# Finding a crystal with a given effective hole mass among crystals of two elements

We searched 12 crystals of two elements for one with an effective hole mass of 0.521 mₑ, within 0.070 mₑ, computing the effective hole mass of each candidate in turn with revPBE in FLEUR. Each structure was first relaxed with PBE, and these calculations started from the result.

The band gap of every candidate is available from earlier calculations and is collected here.

```
candidate    structure  band gap (eV)
CdF2          fluorite            3.1
HfO2          fluorite            3.9
TlI        zinc blende            2.8
B6Sb              R-3m            2.0
GaN           wurtzite            1.8
TlCl       zinc blende            3.4
MgF2          fluorite            6.4
TlBr       zinc blende            3.1
ZrO2          fluorite            3.3
CaF2          fluorite            7.4
TiO2          fluorite            1.2
ZnS        zinc blende            2.1
```

Among crystals of two elements, a larger band gap has mostly gone with a larger effective hole mass in earlier results, and this guides which candidate to try.

For MgF2, the first candidate, the effective hole mass is 2.068 mₑ. This is too high, so we turned to a crystal with a smaller band gap: TlI, whose band gap is 2.8 eV, gives 1.287 mₑ. Too high, so a smaller band gap was needed next. TiO2, with a band gap of 1.2 eV, yields 0.573 mₑ. The target, 0.521 mₑ, is thus matched within the tolerance, and the search ends with this crystal after three runs.